Among 10 gallium-doped crystals that contain oxygen, we look for a change in volume per atom of -2.996 %, allowing 0.200 %. Candidates are calculated one after another with r2SCAN+D3(BJ)-ATM in the unnamed code.

From earlier calculations, the candidates have the following values of distance to the site's neighbours.

| candidate | crystal structure | defect | mean distance to neighbours (Å) |
|---|---|---|---|
| In2Si2O7 | Fd-3m | Ga-doped, cell of 44 atoms | 1.956 |
| ZnGeO3 | R3c | Ga-doped, cell of 40 atoms | 1.938 |
| YAlO3 | Pnma | Ga-doped, cell of 40 atoms | 1.961 |
| Ba2In2O5 | Ima2 | Ga-doped, cell of 36 atoms | 2.130 |
| Al3InO6 | R3 | Ga-doped, cell of 40 atoms | 1.990 |
| CdSnO3 | Pnma | Ga-doped, cell of 40 atoms | 2.007 |
| InAgO2 | R-3m | Ga-doped, cell of 28 atoms | 2.015 |
| ZnAg2SiO4 | Pc | Ga-doped, cell of 32 atoms | 1.839 |
| SrTiO3 | cubic perovskite | Ga-doped, cell of 40 atoms | 1.972 |
| NbInO4 | P2/c | Ga-doped, cell of 24 atoms | 2.032 |

For gallium-doped crystals that contain oxygen, earlier results suggest that the change in volume per atom is mostly smaller where the distance to the site's neighbours is larger, and the search follows this trend.

The first result, for Ga-doped Al3InO6, is 0.636 %. The value is above the target. The next candidate should have a larger distance to the site's neighbours. Ga-doped NbInO4 has 2.032 Å, and it gives -3.110 %. This crystal fits the search, and no further candidates need to be checked.